Here the task is to pick, out of 12 crystals that contain aluminium, one whose bulk modulus is 153 GPa, within 6 GPa. Each candidate is run separately with PBE in the unnamed plane-wave code. For each candidate, the formation energy is available from earlier calculations:

```
candidate           formation energy (eV/atom)
NbAlPb2O6 (Amm2)                        -2.095
YAlGa4N6 (Cm)                           -0.724
AlInSbP (R3m)                           -0.240
Zn2Al5 (C2/m)                            0.017
BeAlGaO4 (P2_1/m)                       -2.461
Al2GaInSb4 (P-4m2)                      -0.149
Al3CoRu2 (Pmmm)                         -0.628
Al3GaIn2Sb6 (P3m1)                      -0.125
Sr4VAlO8 (C2/m)                         -2.811
La2Al3BiO9 (P-3m1)                      -2.841
Al3FeCo4 (Im-3m)                        -0.456
ScAl3In2N6 (P3m1)                       -0.810
```

Earlier results for crystals that contain aluminium show that those with a higher formation energy mostly have a lower bulk modulus, which helps guide the choice. For Zn2Al5, the first candidate, the calculation gives 75 GPa. With the last result too low, NbAlPb2O6 follows (formation energy -2.095 eV/atom, which is lower), and it gives 146 GPa. The last two results, joined by a straight line, reach the target at a formation energy of about -2.303 eV/atom. So next is BeAlGaO4, with -2.461 eV/atom, giving 150 GPa. It falls within the tolerance, so the crystal has been found.